The aim is to find the biaxial strain in the (0001) plane at which In4CdP4S (R3m) has a density of 4.65 g/cm³, within 0.01 g/cm³. The runs were made with PBEsol in VASP 6.6.1. Calculations can be run only at the settings -1, 0, +1 and +2 %, so the answer has to be taken from among these values.

At 0 %, the first run yields 4.77 g/cm³. It is known that stretching a crystal usually lowers its density. As the value obtained so far is too high, the search moves to +2 %, and the result there is 4.65 g/cm³. This meets the target of 4.65 g/cm³ within the tolerance, and no further runs are needed.